The thickness of a film with (10-10) faces is sought at which the band gap of MgTe (wurtzite) comes to 3.004 eV, within 0.010 eV. The band gap is calculated with r2SCAN+D3(BJ) in VASP. Before these calculations, the structures had been relaxed with PBE. The admissible settings are 4, 8, 12 and 16 Å, and no others.

First result, at 4 Å, is 3.433 eV. Since the first run already sat at an end of the range and came out too high, every remaining candidate lies on one side of it. Next: 12 Å. Result: 3.004 eV. This is within the tolerance, and the search ends.